Finding the biaxial strain in the (11-20) plane at which GaN (wurtzite) attains a target density

To find the biaxial strain in the (11-20) plane that gives GaN (wurtzite) a density of 6.228 g/cm³ within 0.020 g/cm³, I ran a series of PBEsol calculations with Quantum ESPRESSO. I could run the calculations only at the following settings: -1.5, 0, +1.5 and +3 %.

A first run at 0 % resulted in 6.112 g/cm³. It is known that stretching a crystal usually lowers its density. Because the current value was too low, this pointed to -1.5 % as the next setting, and the run there gave 6.235 g/cm³.

This is within the tolerance, so the search ended there after two runs. Interpolating between the runs, exactly 6.228 g/cm³ would be reached at about -1.41 %.